### Tuning the lattice parameter a of V5CN4 (R-3m) by pressure

This section determines, by PET-MAD-S 1.6 calculations in UPET, the pressure for which the lattice parameter a of V5CN4 (R-3m) is 2.891 Å, within 0.002 Å. The admissible settings for a run are limited to 0, 3, 6 and 9 GPa.

The initial run is made at 0 GPa and gives 2.912 Å.

At this stage the result was too high. It is known that pressure usually shortens the lattice parameters. Accordingly, the search moved to 6 GPa, where the calculated value was 2.891 Å.

As this is within the tolerance of the target value, no further runs were made. The search required two runs.